**A screen of crystals of space group P6_3mc for a chosen band gap**

The task is to find, among 8 crystals of space group P6_3mc, a crystal whose band gap is 4.71 eV, within 0.10 eV. Each candidate is calculated in turn with r2SCAN as implemented in the unnamed plane-wave code.

The table below lists the volume per atom of the candidates, as obtained in earlier calculations.

| candidate | volume per atom (Å³) |
|---|---|
| ZnS | 19.57 |
| NaFeN | 12.42 |
| AlN | 10.42 |
| ZnO | 11.80 |
| GaN | 11.37 |
| BN | 5.89 |
| CdSe | 28.86 |
| SnO | 21.61 |

For crystals of space group P6_3mc, earlier results indicate that the band gap is mostly smaller when the volume per atom is larger. The search makes use of this.

1. For BN, the first candidate, the band gap comes out as 6.08 eV.
2. Because this is too high, the search moves to GaN, a crystal with a larger volume per atom of 11.37 Å³. Its result is 2.26 eV.
3. The last two results define a straight line that reaches the target at a volume per atom of about 7.86 Å³. The nearest candidate still available is AlN, with 10.42 Å³, and its result is 4.67 eV.

The search thus ends with this crystal, which meets the target within the tolerance.